**Tuning the volume per atom of Rb2S (antifluorite) by pressure**

This memo records a search for the pressure at which Rb2S (antifluorite) reaches a volume per atom of 32.4 Å³, give or take 0.4 Å³. All runs use PBEsol in GPAW. Only the following settings can be run: 0, 2, 4 and 6 GPa.

Starting point: 0 GPa, with a result of 37.5 Å³. The value so far is too high. Since pressure lowers the volume per atom, I moved to 4 GPa, which gave 32.1 Å³. The result is within tolerance of the target, so no further runs are needed. Total: two runs. Exactly 32.4 Å³ would need about 3.78 GPa, interpolated between the runs.